## Solution: the biaxial strain in the (001) plane needed for a given strain normal to the plane of Nb4AsP3 (Pmm2)

We look for the biaxial strain in the (001) plane that brings the strain normal to the plane of Nb4AsP3 (Pmm2) to −1.2 %, allowing a deviation of 0.2 %. Each run uses r2SCAN in GPAW. We are restricted to runs at -2, -1, +1 and +2 %.

At −2 %, the first calculation gives 1.9 %.

It is known that a crystal that is stretched in a plane usually gets thinner across it. Since the value so far is too high, this points the search toward +1 %, and that setting gives −0.9 %.

We are moving the right way but have not arrived yet, so we continue to +2 %. The result is −1.7 %.

No setting meets the target. The target of −1.2 % falls between the results for +1 % and +2 %, two neighbouring settings, yet both miss it by more than the tolerance. The nearest result comes from +1 %, at −0.9 %, and a straight line between the two gives roughly +1.4 %.